### Finding the thickness of a film with (110) faces that gives InAs (zinc blende) a target minimum direct gap

Which thickness of a film with (110) faces brings the minimum direct gap of InAs (zinc blende) to 1.5 eV, within 0.1 eV? The answer is sought with PBEsol in VASP. Calculations are available only at the following settings: 4.4, 6.6, 8.8 and 10.9 Å.

A first calculation at 10.9 Å yields 0.6 eV.
The opening run took the outermost setting and fell short of the target. This leaves a single direction open. Moving to 6.6 Å gives 0.9 eV.
The direction was right, the step too small. A run at 4.4 Å, further on, gives 1.6 eV.
That falls within the tolerance, which ends the search. It took three runs in total.